Matching a wanted effective hole mass within crystals of two elements

This search looks among 12 crystals of two elements for one whose effective hole mass equals 0.51 mₑ, within 0.06 mₑ. Candidates are calculated one after the other with r2SCAN in Quantum ESPRESSO. The table below lists the band gap of each candidate, taken from earlier calculations.

```
candidate  structure  band gap (eV)
SrS        rock salt            3.0
BeO         P4_2/mnm            8.0
LiCl       rock salt            7.3
MgO         P4_2/mnm            4.1
ZnO         P4_2/mnm            1.3
BaS        rock salt            2.6
NaBr       rock salt            4.9
NaF        rock salt            7.4
NaI        rock salt            4.4
MgO        rock salt            5.7
KBr        rock salt            4.9
CaBr2         rutile            5.0
```

Among crystals of two elements, a larger band gap has mostly gone with a larger effective hole mass in earlier results. This trend guides the choice of candidates. The first calculation is for MgO (P4_2/mnm). Its effective hole mass comes out as 2.02 mₑ. Since the value is too high, a candidate with a smaller band gap is chosen next. This is ZnO, whose band gap is 1.3 eV, and its result is 0.53 mₑ. The search is complete after two runs, because this crystal matches the target within the tolerance.